Which of 9 crystals of space group Cm has a band gap of 1.200 eV, within 0.050 eV? We calculate the band gap for one candidate at a time with r2SCAN+rVV10 in VASP 6.6.1. Structure relaxation was done separately, with PBEsol, before these runs.

For guidance we use the mean atomic mass, which is known for all candidates:

| candidate | mean atomic mass (u) |
|---|---|
| Al2In4PN5 | 51 |
| Li4Al2Ga4GeSn | 46 |
| Sc4AlGa3N8 | 33 |
| Ga5Sb4As | 91 |
| TaReAs3 | 118 |
| AlIn3N4 | 53 |
| InAlN2 | 42 |
| Ga5BiSb4 | 104 |
| Sc3AlGaN5 | 30 |

Earlier results for crystals of space group Cm show that those with a higher mean atomic mass mostly have a smaller band gap. This guides the choice of the next candidate.

The search begins with Li4Al2Ga4GeSn, which gives 0.000 eV. We need a higher value and therefore a lower mean atomic mass. The next candidate, Sc4AlGa3N8 (33 u), yields 1.176 eV. This crystal meets the target of 1.200 eV, and the search stops here.